Among 10 crystals of space group R3m, the aim is to find one with a band gap of 1.838 eV, within 0.040 eV. The band gap is calculated with LDA in Quantum ESPRESSO, one candidate at a time. All calculations start from structures that had been relaxed with PBEsol. The mean atomic mass of each candidate needs no new calculation. It is given in the table below.

\begin{tabular}{lr}
\hline
candidate & mean atomic mass (u) \\
\hline
Al2In3P4N & 54 \\
Zn2AuIrGe2 & 111 \\
NiCuRu2 & 81 \\
Zn2TeS & 73 \\
Zn2AlInP2S2 & 50 \\
AlGaSbAs & 73 \\
Ge2SiN4 & 33 \\
In5As3P2 & 86 \\
CdZnS2 & 60 \\
Si3Ge4Sn2C & 62 \\
\hline
\end{tabular}

For crystals of space group R3m, the band gap has mostly decreased as the mean atomic mass increased in earlier results. The choice of the next candidate follows this pattern.

For the first candidate, Zn2AlInP2S2, the band gap is 0.808 eV.

This result is too low. A crystal with a lower mean atomic mass is taken next. This is Ge2SiN4, with a mean atomic mass of 33 u, and it gives 1.848 eV.

This crystal is therefore the one sought, and the search ends.